### Finding the biaxial strain in the (10-10) plane that gives SiC (P6_3mc) a chosen c-axis lattice thermal conductivity at 300 K

The aim here is to find the biaxial strain in the (10-10) plane that gives SiC (P6_3mc) a c-axis lattice thermal conductivity at 300 K of 313.86 W/(m K), within 4.00 W/(m K). All runs use r2SCAN, in VASP. Runs are available only at -1, -0.5, 0, +0.5 and +1 %.

The first setting is 0 %. It gives 343.47 W/(m K). The result is too high, but one run cannot show which way to move. A second run at −1 % gives 392.83 W/(m K).

A linear estimate from the last two runs puts the target near +0.60 %. The closest available setting is +0.5 %, which gives 322.43 W/(m K). The result moved the right way, not far enough. The search goes on to +1 %, which gives 300.20 W/(m K). Between +0.5 % and +1 % there is no further setting. The target of 313.86 W/(m K) falls between their results, but neither lies within the tolerance. So the search stops here. The closer one is +0.5 %, giving 322.43 W/(m K). A linear estimate places the target at about +0.69 %.

For reference, the runs are listed below in the order in which they were made.

```
strain (%)	c-axis lattice thermal conductivity at 300 K (W/(m K))
0	343.47
-1	392.83
0.5	322.43
1	300.20
```